Exercise: which of 11 point defects in crystals that contain arsenic has a change in volume per atom of 1.24 %, within 0.10 %? The change in volume per atom is calculated one candidate at a time with SevenNet-0 in SevenNet.

For each candidate, the distance to the site's neighbours from earlier calculations is:

```
candidate    crystal structure                                                                defect  mean distance to neighbours (Å)
Ge3As4                   I-43d                                            Ce-doped, cell of 28 atoms                             2.86
In7As6P                     R3                                            Zn-doped, cell of 28 atoms                             2.51
Ga3In3SbAs5               P3m1                                            Te-doped, cell of 48 atoms                             2.80
Al2InAsP2                 P3m1                                                              12.5% Se                             2.60
Al4Ga2As3P3                 Pm                                             S-doped, cell of 24 atoms                             2.44
Rb3As                 P6_3/mmc                                             S-doped, cell of 24 atoms                             3.85
Al2AsP                     R3m  Ge-doped, −1.2% biaxial strain in the (0001) plane, cell of 28 atoms                             2.44
Al2In3As5                 Imm2                                            Pb-doped, cell of 30 atoms                             2.80
Ga3AlAs4                 P-4m2     Fe-doped, +1% biaxial strain in the (001) plane, cell of 32 atoms                             2.31
TaAs                    I4_1md                                            Ge-doped, cell of 36 atoms                             2.64
Al4SbAsP2                   Pm                                            Sn-doped, cell of 32 atoms                             2.62
```

Earlier results for point defects in crystals that contain arsenic show that those with a larger distance to the site's neighbours mostly have a larger change in volume per atom. This guides the choice of the next candidate.

We begin with Zn-doped In7As6P and obtain -1.71 %. The result falls short of the target. We therefore choose Ce-doped Ge3As4, whose distance to the site's neighbours is larger (2.86 Å), and obtain 5.60 %. Linear estimate from the last two points: a distance to the site's neighbours of about 2.65 Å. The closest remaining candidate is Ge-doped TaAs, at 2.64 Å, which gives 0.03 %. The result is below target, so a larger distance to the site's neighbours is called for. Te-doped Ga3In3SbAs5 has 2.80 Å and comes out at 1.23 %. The condition is satisfied, and the search is complete after four runs.